Here the goal is a band gap of 5.8 eV, to within 0.1 eV, among 11 crystals that contain potassium. I did the calculations one by one with WC in SIESTA. The table below gives the known mean atomic mass of each candidate.

| candidate | structure | mean atomic mass (u) |
|---|---|---|
| KLaZr2O6 | Amm2 | 45.6 |
| KAuS | Cmcm | 89.4 |
| KLaTi2O6 | Amm2 | 37.0 |
| K2MgZnF6 | Fm-3m | 28.2 |
| K2PtCl6 | Fm-3m | 54.0 |
| KLaO2 | R-3m | 52.5 |
| K2BrCl | R-3m | 48.4 |
| KLiTe | P4/nmm | 57.9 |
| K2AuP | Cmcm | 76.5 |
| KInS2 | I4/mcm | 54.5 |
| KLaHfTiO6 | F-43m | 50.0 |

I chose the next candidate using a trend from earlier results: for crystals that contain potassium, a higher mean atomic mass mostly means a smaller band gap.

For KLaHfTiO6, my first candidate, the band gap is 2.3 eV.

The value is too low, so KLaTi2O6 is tried next for its lower mean atomic mass of 37.0 u. It gives 1.8 eV.

That result for KLaTi2O6 goes against the trend, so the mean atomic mass alone doesn't decide it. I continued from this point. To bring the value up, K2MgZnF6 is chosen for its lower mean atomic mass (28.2 u). Result: 5.9 eV.

So this crystal is the answer, after three runs.